The aim was to find the pressure that brings the Fermi velocity of HgO (rock salt) to 3.41 ×10⁵ m/s, within 0.01 ×10⁵ m/s. I calculated it with PBEsol in Elk 10.4.9. For the structures I relied on a prior relaxation with r2SCAN. I can only run the calculation at the following settings: 0, 4, 8, 12 and 16 GPa.

A first calculation at 0 GPa gives 3.17 ×10⁵ m/s.

My first run used a setting at one end of the range, and its value came out too low. That leaves only the settings on one side, so I ran 4 GPa next. It gives 3.25 ×10⁵ m/s.

Drawing a straight line through the last two points puts the target at about 12.0 GPa. At 12 GPa, the closest available setting, the result is 3.39 ×10⁵ m/s.

The change went the right way but fell short. Going further, to 16 GPa, gives 3.45 ×10⁵ m/s.

The target of 3.41 ×10⁵ m/s lies between the results for 12 GPa and 16 GPa, two neighbouring settings, but neither result is within the tolerance. The closer of the two is 12 GPa, with 3.39 ×10⁵ m/s. A straight line between the two results reaches 3.41 ×10⁵ m/s at about 13.3 GPa.